# Picking one of the crystals that contain indium by its density

The search covers 12 crystals that contain indium, looking for a density of 4.762 g/cm³ within 0.100 g/cm³. I calculated the density for one candidate at a time, with PET-OMat-S in UPET 0.3.1.

For each candidate, the mean atomic mass is already known, as listed below.

```
candidate         mean atomic mass (u)
AlGaIn2As4 (R3m)                  78.3
In3Pd5 (Pbam)                    109.6
Al2GaIn2Sb5 (Cm)                  96.2
GaIn2Bi3 (I-4m2)                 154.4
In6SbAs5 (Cm)                     98.8
GaIn2N3 (I4/mmm)                  56.9
InAgSe2 (P-4m2)                   95.2
GaInN2 (P-4m2)                    53.1
BaInCuH6 (F-43m)                  35.7
CeIn2As2 (P-3m1)                 103.9
In2TeS2 (C2)                      84.3
Sc7InN8 (C2/m)                    33.8
```

Earlier results for crystals that contain indium show that those with a higher mean atomic mass mostly have a higher density. That gives a sensible way to choose which candidate to try. I started with In6SbAs5, which gives 5.327 g/cm³. The value is too high. Going to a lower mean atomic mass leads to In2TeS2 at 84.3 u, which gives 5.297 g/cm³. Too high, so the next choice is a crystal whose mean atomic mass is lower. That is AlGaIn2As4, at 78.3 u, and it comes out at 4.884 g/cm³. This is more than the target, which points toward a lower mean atomic mass. GaIn2N3, with 56.9 u, gives 7.805 g/cm³. Against expectation, the result for GaIn2N3 is further from the target. The mean atomic mass is evidently not the whole story, so the search continues. With the result too high, Sc7InN8 came next because of its lower mean atomic mass (33.8 u). It gave 4.799 g/cm³. That is close enough to 4.762 g/cm³, so the search stops with this crystal.